Finding the share of O replaced by Te at which SrO (rock salt) reaches a target mean nearest-neighbour distance

The question here is at which share of O replaced by Te the mean nearest-neighbour distance of SrO (rock salt) reaches 3.295 Å, within 0.040 Å. Calculations with PBEsol in VASP 6.6.1 are used to answer it. Only the settings 0, 25, 50, 75 and 100 % were available for the runs.

At 0 %, the first run yields 2.567 Å.
Because the opening run already used the outermost setting and came out too low, the search could move in one direction only. The next run used 25 %, with the result 2.853 Å.
From a straight line through the last two points, about 64 % should reach the target. Running at the nearest setting, 75 %, gives 3.196 Å.
The last two runs, joined by a straight line, place the target at about 89 %. At 100 %, the nearest setting to that, the result is 3.307 Å.
Here the tolerance is met, and the search stops after four runs in total.